The goal is a lattice parameter a of 4.037 Å for Cs2O (R-3m), within 0.010 Å. We vary the pressure and calculate with PBEsol in VASP 6.6.1. Calculations are available only at 0, 1.5, 3 and 4.5 GPa.

The search begins at 0 GPa, with a result of 4.125 Å. So far the value is too high. The next setting is 1.5 GPa, chosen because pressure usually shortens the lattice parameters. It gives 4.035 Å. This is within the tolerance of the target, so the search stops. Interpolated, the setting for exactly 4.037 Å is about 1.47 GPa.